Which of 12 crystals that contain carbon has a band gap of 7.74 eV, within 0.30 eV? We answer this by calculating the band gap of one candidate after another with G0W0@PBEsol in VASP. The crystal structures had been relaxed with PBEsol before these calculations. For each candidate, the mean atomic mass is available in advance, as listed below.

```json
[
  {"candidate": "SiC", "structure": "wurtzite", "mean atomic mass (u)": 20},
  {"candidate": "Si2CO6", "structure": "C2", "mean atomic mass (u)": 18},
  {"candidate": "AgCNO", "structure": "R3m", "mean atomic mass (u)": 37},
  {"candidate": "NaCNO", "structure": "R3m", "mean atomic mass (u)": 16},
  {"candidate": "CO2", "structure": "P3_221", "mean atomic mass (u)": 15},
  {"candidate": "SiSnC2", "structure": "R3m", "mean atomic mass (u)": 43},
  {"candidate": "SnC", "structure": "zinc blende", "mean atomic mass (u)": 65},
  {"candidate": "Si5SnC6", "structure": "P3m1", "mean atomic mass (u)": 28},
  {"candidate": "SiC", "structure": "Pnnm", "mean atomic mass (u)": 20},
  {"candidate": "SiC", "structure": "P3m1", "mean atomic mass (u)": 20},
  {"candidate": "Al4C3", "structure": "R-3m", "mean atomic mass (u)": 21},
  {"candidate": "MgC2", "structure": "C2/c", "mean atomic mass (u)": 16}
]
```

Earlier results for crystals that contain carbon link a higher mean atomic mass to a smaller band gap in most cases, and the candidates are chosen accordingly.

As the first candidate, AgCNO has a band gap of 3.50 eV. To raise the result, we select NaCNO, with a lower mean atomic mass of 16 u. Its value is 7.63 eV. This crystal meets the target, and no further candidates are examined.